Here we search for the strain along [010] under uniaxial stress that brings the volume per atom of TiAl2Cu (Imm2) to 14.952 Å³, to within 0.007 Å³. Each trial is a calculation with SevenNet-0 in SevenNet. Only 0, +1.5, +3 and +4.5 % are available as settings for the runs, and any answer must be chosen from among them.

We begin with a first run at 0 %, which gives 14.915 Å³.

Since the result so far is too low and since stretching a crystal usually gives it more volume, the sensible next step is +1.5 %. Running it gives 14.953 Å³.

This is close enough to 14.952 Å³ to count as a match, so no further runs are needed. In total we made two runs.

By interpolating between our results, we find that exactly 14.952 Å³ corresponds to about +1.46 %.